The task is to find, among 10 crystals of three elements, a crystal whose elastic constant C33 is 203.62 GPa, within 10.00 GPa. Each candidate is calculated in turn with MACE-MPA-0 as implemented in MACE 0.3.16. For each candidate, the volume per atom from earlier calculations is given in the table below.

| candidate | volume per atom (Å³) |
|---|---|
| TiNbN2 (P-3m1) | 10.4 |
| ZrHgS3 (R-3c) | 23.4 |
| BePbN2 (I-42d) | 12.0 |
| LiNbO3 (R3c) | 11.2 |
| MoTeO6 (P4mm) | 14.2 |
| MgZn5O6 (R3) | 12.4 |
| Sc3PO7 (R3m) | 13.5 |
| Nb2Si3C5 (R3m) | 11.9 |
| CsKI2 (P-3m1) | 53.0 |
| TaAl2Ir (I-4m2) | 15.3 |

The choice of the next candidate follows a tendency seen in earlier results for crystals of three elements, where a larger volume per atom mostly goes with a lower elastic constant C33.

1. Starting with Sc3PO7, we obtain an elastic constant C33 of 188.93 GPa.
2. The value falls short of the target, so we turn to a smaller volume per atom and calculate MgZn5O6 (12.4 Å³), which yields 194.71 GPa.

This crystal is therefore the one that was sought, and the search ends after two runs.